At which biaxial strain in the (10-10) plane does the density of Si4SnC5 (R3m) come to 4.363 g/cm³, within 0.010 g/cm³? This was determined from LDA calculations performed in VASP 6.6.1. Runs are available at -1, 0, +1 and +2 % and at no other settings.

The first calculation, at 0 %, gave 4.299 g/cm³. It is known that stretching a crystal usually lowers its density. With the current value too low, the search moved to -1 %, where the result was 4.367 g/cm³.

The target is satisfied at -1 %, where the value is 4.367 g/cm³. This required two runs. An interpolation between the runs indicates that 4.363 g/cm³ itself would be obtained at roughly -0.94 %.